### Mean nearest-neighbour distance of LaScSi2O7 (C2) as a function of biaxial strain in the (010) plane

Target: a mean nearest-neighbour distance of 1.729 Å (tolerance 0.001 Å) for LaScSi2O7 (C2), adjusted through the biaxial strain in the (010) plane. Method: PET-MAD-S 1.6+D3(BJ), UPET. Calculations are available only at 0, +0.8, +1.6 and +2.4 %.

At +1.6 %, the first calculation yields 1.737 Å.

The value obtained so far is too high, and stretching a crystal usually moves its atoms apart. The search therefore moved to 0 %, where the result is 1.729 Å. This value lies within the tolerance of the target, and the search stops here.